We want the share of Hf replaced by Ti at which Hf4ZnAu (C2/m) has a mean nearest-neighbour distance of 2.753 Å, give or take 0.005 Å. I used PBEsol in VASP 6.6.1 to find it. The settings available to me are 0, 25, 50, 75 and 100 %, and nothing in between.

I started at 0 %. That gives 2.897 Å. Since the first run already used a setting at the end of the range, there was nowhere to go but back. Its value had been too high. I moved to 25 %. That run gives 2.822 Å. A linear estimate through the last two runs points to about 48 %. 50 % is the nearest setting available, and it gives 2.787 Å. Drawing a straight line through the last two points puts the target near 74 %. The nearest setting I can use is 75 %. It gives 2.764 Å. The direction was right, the distance too short. The next run, at 100 %, gives 2.751 Å. That result meets the target within the tolerance. No further runs are needed.

Below are all the runs I just described, in the order they were made.

| share replaced (%) | mean nearest-neighbour distance (Å) |
|---|---|
| 0 | 2.897 |
| 25 | 2.822 |
| 50 | 2.787 |
| 75 | 2.764 |
| 100 | 2.751 |